Matching a desired effective hole mass within a set of crystals of three elements

Suppose we need a crystal with an effective hole mass of 1.116 mₑ, within 0.100 mₑ, from a set of 11 crystals of three elements. Calculations with rev-vdW-DF2 in CP2K are done for one candidate after another. All structures were first relaxed with r2SCAN and then used as they were.

For each candidate the minimum direct gap is already known from earlier calculations. These values are collected below.

| candidate | structure | minimum direct gap (eV) |
|---|---|---|
| Lu2H2C | I-4m2 | 1.37 |
| BaTiO3 | cubic perovskite | 1.87 |
| Na3BN2 | P2_1/c | 1.84 |
| NaAsF4 | R-3m | 4.01 |
| Al7Sb3P4 | R3m | 0.42 |
| Na2Hf3Cl8 | R3m | 0.51 |
| BaSnS2 | P2_1/c | 1.80 |
| Y2H2C | I-4m2 | 1.27 |
| In2Ge2O7 | Fd-3m | 1.47 |
| ZrGeTe4 | Cmc2_1 | 0.48 |
| Si3GeO8 | P2/m | 3.90 |

The choice is guided by a trend seen in earlier results for crystals of three elements: a larger minimum direct gap mostly comes with a larger effective hole mass.

The search opens with Lu2H2C, whose effective hole mass is 0.518 mₑ. This is too low, so we turn to a crystal with a larger minimum direct gap: BaTiO3, with 1.87 eV. It gives 1.091 mₑ. This crystal is the one we were looking for, found after two runs.